## Searching among crystals that contain germanium for a chosen minimum optical phonon frequency

We look for a crystal with a minimum optical phonon frequency of 84 cm⁻¹, within 6 cm⁻¹, among 12 crystals that contain germanium. Each candidate is calculated separately with PET-MAD-S 1.6, using UPET 0.3.1. Previous calculations supply the mean nearest-neighbour distance of all candidates, as shown in the table below.

```
candidate   structure  mean nearest-neighbour distance (Å)
GeSn6Pb9          R3m                                 2.87
Si3Ge9Sn4        P3m1                                 2.50
ZnGeSbP          Pmm2                                 2.44
GeSn2Pb          P3m1                                 2.74
GeS2             Pa-3                                 2.45
Ru4GeSn3           R3                                 2.56
ZnGeN2            R3m                                 1.87
VMoSi3Ge         Amm2                                 2.58
MgCu2GeTe4        I-4                                 2.61
TaSi2Ge2C        P3m1                                 2.17
GeSn2C          P-4m2                                 2.35
SiGeO4         I4_1md                                 1.78
```

Previous work on crystals that contain germanium indicates that a larger mean nearest-neighbour distance usually accompanies a lower minimum optical phonon frequency. This relation helps decide which candidate to try next.

The first calculation, for MgCu2GeTe4, yields a minimum optical phonon frequency of 54 cm⁻¹.

The result lies below the target, so the next choice is ZnGeSbP, with a smaller mean nearest-neighbour distance of 2.44 Å. This gives 74 cm⁻¹.

A straight line through the last two results puts the target at a mean nearest-neighbour distance of about 2.35 Å. Of the candidates left, GeSn2C (2.35 Å) comes nearest, and it gave 85 cm⁻¹.

The result falls within the tolerance, so this crystal is the one sought, found after three runs.